This section describes a search among 13 crystals with the rock-salt structure for a maximum zone-centre phonon frequency without LO shift of 270.2 cm⁻¹ (tolerance 20.0 cm⁻¹). Candidates were calculated sequentially with PET-OMat-S in UPET 0.3.1. The following table lists, for each candidate, the volume per atom established in earlier calculations.

```
candidate	volume per atom (Å³)
YS	21.10
TaC	11.22
LaP	27.71
PbBi	34.51
MgSn	26.96
YSb	29.91
NdTe	32.19
TiO	9.81
CaO	14.17
TbN	15.10
InTe	31.15
MoC	10.41
ScSe	20.59
```

Among crystals with the rock-salt structure, a larger volume per atom has in earlier results mostly gone with a lower maximum zone-centre phonon frequency without LO shift. The selection of candidates was guided accordingly.

The calculation for PbBi, the first candidate, gives 58.9 cm⁻¹.

The result is under the target, so we moved to YS, a crystal with a smaller volume per atom (21.10 Å³). Its value is 281.9 cm⁻¹.

This crystal meets the requirement, and no further candidates were examined.